Which biaxial strain in the (110) plane gives SnO2 (rutile) a band gap of 2.899 eV, within 0.030 eV? We find out by calculation with GLLB-SC in GPAW. Before these calculations, all structures had been relaxed with r2SCAN. Runs are available only at -0.75, 0, +0.75 and +1.5 %.

At 0 %, the first run yields 3.097 eV. Too high so far. We cannot yet tell which way to move. The second run, at +1.5 %, yields 2.737 eV. Draw a straight line through the last two results. It meets the target near +0.83 %. We run the nearest setting, +0.75 %, and get 2.916 eV. This falls within the tolerance. No further runs are needed.